This part asks at which share of Si replaced by Pb the maximum zone-centre vibration frequency of Si3Ge5Sn2 (C2) comes to 261.81 cm⁻¹, with a tolerance of 5.00 cm⁻¹. To answer this, calculations were run with MACE-MPA-0 in MACE. Calculations can only be carried out at the following settings: 0, 33.3, 66.7 and 100 %.

A first run is made at 0 %, and it gives 290.93 cm⁻¹. Since the first result was too high and it came from the setting at the very end of the range, the search had to move in the only direction left. This led to 33.3 %, which gave 274.20 cm⁻¹. The last two results suggest, using a straight line, that the target lies at about 58 %. The run at 66.7 %, the nearest available setting, gives 260.99 cm⁻¹. This is within the tolerance of the target, so the search ends here.